The task is to find the biaxial strain in the (001) plane at which the mean nearest-neighbour distance of HfO2 (P2_1/c) reaches 2.074 Å, within 0.002 Å. We answer this with PET-MAD-S 1.6+D3(BJ) calculations in UPET. Runs are limited to -1.5, -0.75, 0, +0.75 and +1.5 %, and no other setting can be chosen.

The search begins with a run at 0 %, which gives 2.070 Å. The next run uses +1.5 %. It was chosen because the value so far is too low and because stretching a crystal usually moves its atoms apart. The result is 2.094 Å. The runs at 0 % and +1.5 % fall on either side of the target. At +0.75 %, which lies between them, the result is 2.082 Å. The workflow stops here and reports that no setting reaches the target. The target of 2.074 Å lies between the results of the adjacent settings 0 % and +0.75 %, and neither is within the tolerance. Of the two, 0 % is closer, giving 2.070 Å. A linear estimate between them suggests about +0.25 %.

The runs from this workflow are gathered in the table below, in the order of execution.

```
strain (%)  mean nearest-neighbour distance (Å)
0                                         2.070
1.5                                       2.094
0.75                                      2.082
```